### Finding the share of Ru replaced by Mo that gives RuGe (P2_13) a chosen volume per atom

Here we want to know what share of Ru replaced by Mo brings the volume per atom of RuGe (P2_13) to 14.036 Å³, within a tolerance of 0.050 Å³. Each step is a calculation with PET-OMAD-S using UPET. For this question, the allowed settings are 0, 25, 50, 75 and 100 %. A run at any other setting is not possible.

The first calculation, at 100 %, gives 15.095 Å³.

With the first run at the end of the range and its value too high, the settings on one side are all that is left. The run with 75 % gives 14.832 Å³.

Right direction, not far enough. So the next setting is 50 %, and the result is 14.560 Å³.

Using a straight line through the two latest results, the estimate is about 2 %. The closest setting we can use is 0 %, and it yields 14.045 Å³.

This result is close enough to the target of 14.036 Å³, and the search stops here after four runs.